Among 13 crystals of four elements, we look for a bulk modulus of 67.82 GPa within 5.00 GPa. Candidates are run one after another with PBE in the unnamed plane-wave code.

For each candidate, the formation energy from earlier calculations is as follows.

| candidate | formation energy (eV/atom) |
|---|---|
| ScAlGa4N6 (Cm) | −0.7595 |
| ScAlIn2N4 (Cm) | −0.6154 |
| LuScTa2O8 (C2) | −3.1569 |
| AlGa2InO6 (R3) | −1.9926 |
| AlGa2As2P (P3m1) | −0.4310 |
| MgSnPb4Te6 (P-3m1) | −0.4484 |
| ZnIn2GeO6 (P-6m2) | −1.3973 |
| HgSnCO (R3m) | 0.1270 |
| Mg2ZrSiO6 (R3) | −2.8350 |
| Si2Ge4SnPb (Cm) | 0.1283 |
| Li2CuMo2O8 (P-1) | −1.8284 |
| Ba2GaSbO6 (P4/mmm) | −2.1038 |
| Al2Ga3BiAs4 (R3m) | −0.2799 |

The choice is guided by earlier results for crystals of four elements: where the formation energy is higher, the bulk modulus is mostly lower.

The first candidate is Al2Ga3BiAs4, with a bulk modulus of 56.00 GPa.

With the result too low, we turn to ScAlIn2N4, which has a lower formation energy (−0.6154 eV/atom). Result: 139.90 GPa.

A linear estimate based on the last two results gives a formation energy of about −0.3272 eV/atom. Of the remaining crystals, AlGa2As2P is closest at −0.4310 eV/atom, and its result is 68.30 GPa.

That matches the target of 67.82 GPa, and the search among crystals stops here.